For Ga2Au (antifluorite), I searched for the thickness of a film with (111) faces that gives a mean nearest-neighbour distance of 2.6488 Å within 0.0020 Å, using PET-OMat-S in UPET 0.3.1. Only 3.6, 7.2, 10.7 and 14.3 Å can be run, and nothing in between.

Starting at 3.6 Å gives 2.6310 Å. Result of the first run is too low, and it was taken at the outermost setting. The search therefore continues on the only side left, with 10.7 Å, giving 2.6599 Å. The target lies between the results at 3.6 Å and 10.7 Å, so next is 7.2 Å: 2.6489 Å. That is close enough to 2.6488 Å to be within the tolerance, so no further runs are needed.